Finding a target minimum direct gap among crystals of three elements

Sought is a crystal among 14 crystals of three elements whose minimum direct gap is 3.92 eV (within 0.20 eV). Candidates are calculated one after the other with PW91, using GPAW. Prior to these calculations, the structures were relaxed with PBE. For each candidate, the mean atomic mass is known beforehand. These values are listed here.

\begin{tabular}{lr}
\hline
candidate & mean atomic mass (u) \\
\hline
ZnCO3 (R-3c) & 25 \\
TiSiO4 (F-43m) & 23 \\
InCuO2 (Pna2\_1) & 53 \\
NbInO4 (P2/c) & 45 \\
ZnCd3S4 (Cm) & 66 \\
ZnCd2Te3 (P3m1) & 112 \\
NaLuO2 (I4\_1/amd) & 57 \\
Na2LiS3 (Amm2) & 25 \\
KFeS2 (C2/c) & 40 \\
Sr3PbF8 (Cmmm) & 52 \\
CsNa2S3 (Amm2) & 46 \\
Al3Sb2As (P3m1) & 67 \\
CdCO3 (R-3c) & 34 \\
SnSiO4 (P-42\_1m) & 35 \\
\hline
\end{tabular}

Among crystals of three elements, a higher mean atomic mass has mostly been found together with a smaller minimum direct gap in earlier results. The choice of the next candidate was guided by this. First, Sr3PbF8 is tried, giving 5.30 eV. The value lies above the target, and a candidate with a higher mean atomic mass is taken: Al3Sb2As (67 u), which gives 0.35 eV. Fitting a straight line to the last two results gives a mean atomic mass of about 56 u. So NaLuO2 is next, at 57 u. Its result is 3.93 eV. With this, the sought crystal is found, and no further candidates were calculated.